Finding the pressure that gives ZrO2 (fluorite) a set band gap

The task: find the pressure that gives ZrO2 (fluorite) a band gap of 3.308 eV, within 0.005 eV. We calculate with WC in FLEUR. All structures are first relaxed with PBE. Only then do we compute the values. Only a fixed set of settings is available: 0, 2.5, 5, 7.5 and 10 GPa.

We begin with 0 GPa. This gives 3.255 eV.
With the first run placed at the extreme end of the range and its result too low, the search could only move in one direction. 2.5 GPa was therefore tried next, giving 3.283 eV.
The last two runs give a linear estimate of about 4.7 GPa. We choose 5 GPa, the closest setting, and find 3.310 eV.
We are within the tolerance now, and the search stops after three runs.